Using the unnamed code with r2SCAN+D3(BJ)-ATM, runs at several values of the strain along [110] under uniaxial stress are made until the density of VAl3 (I4/mmm) is within 0.006 g/cm³ of 3.748 g/cm³. Runs are available only at the following settings: 0, +1.5, +3 and +4.5 %.

The first run, at 0 %, gives 3.835 g/cm³. So far the result is too high. It is known that stretching a crystal usually lowers its density, which points the search toward +1.5 %. That run gives 3.790 g/cm³. A linear estimate based on the last two runs suggests +2.9 %. Since +3 % is the nearest setting available, that is where the next run goes. It gives 3.747 g/cm³. This result is close enough to the target of 3.748 g/cm³, and the search stops after three runs.